The task is to find the thickness of a film with (110) faces at which the mean nearest-neighbour distance of BeTe (zinc blende) reaches 2.387 Å, to within 0.001 Å. Calculations with r2SCAN+D4 in the unnamed code are used to answer it. Only the settings 5.9, 9.9, 13.9 and 17.8 Å are available for calculation.

The initial run was made at 9.9 Å and gave 2.399 Å. The result exceeds the target, but one run cannot show the trend. A second run at 17.8 Å gives 2.415 Å.

Wrong direction: the next run was therefore at 5.9 Å, on the opposite side, and gives 2.387 Å. That is close enough to the target, and the search stops at this point.

For reference, all runs are tabulated below in chronological order.

\begin{tabular}{lr}
\hline
thickness (Å) & mean nearest-neighbour distance (Å) \\
\hline
9.9 & 2.399 \\
17.8 & 2.415 \\
5.9 & 2.387 \\
\hline
\end{tabular}